Finding the share of P replaced by As at which MgGeP2 (I-42d) reaches a target maximum zone-centre vibration frequency

Calculations with PBEsol in the unnamed code are used to determine the share of P replaced by As at which the maximum zone-centre vibration frequency of MgGeP2 (I-42d) equals 362 cm⁻¹, within a tolerance of 2 cm⁻¹. Only the settings 0, 25, 50, 75 and 100 % can be used in the calculations.

The first run, at 0 %, gives 380 cm⁻¹. An initial value above the target, obtained at the limit of the range, left settings on only one side to try. Next was 50 %: 362 cm⁻¹. The result falls within the tolerance, and the search stops after two runs.